At which strain along [001] under uniaxial stress does the minimum direct gap of SiGe (Pmma) come to 0.408 eV, within 0.005 eV? This is determined with LDA in Elk 10.4.9. Structures relaxed previously with PBEsol were used for these calculations. No settings other than -2.4, -1.6, -0.8 and 0 % were considered in the runs.

The search is started at 0 %, which gives 0.499 eV.

A value that is too high was obtained in the first run, which used the extreme setting. Only one side is therefore left, and -1.6 % is run next, giving 0.447 eV.

From the last two runs, a straight line suggests about -2.80 %. The closest setting available is -2.4 %, which yields 0.405 eV.

The target is thus met within the tolerance after three runs.